Finding the biaxial strain in the (0001) plane at which SiGe (P-6m2) has the desired volume per atom

This search concerns SiGe (P-6m2): which biaxial strain in the (0001) plane brings its volume per atom to 21.738 Å³, within 0.060 Å³? Each run is a calculation with r2SCAN in GPAW. Only the settings -1.6, -0.8, 0, +0.8 and +1.6 % are available for runs.

Starting at 0 %, the result is 21.456 Å³. It is known that stretching a crystal usually gives it more volume. With the current value too low, this points to +0.8 % as the next setting, which gives 21.758 Å³. The target is 21.738 Å³, and this result falls within the tolerance. The search ends after two runs.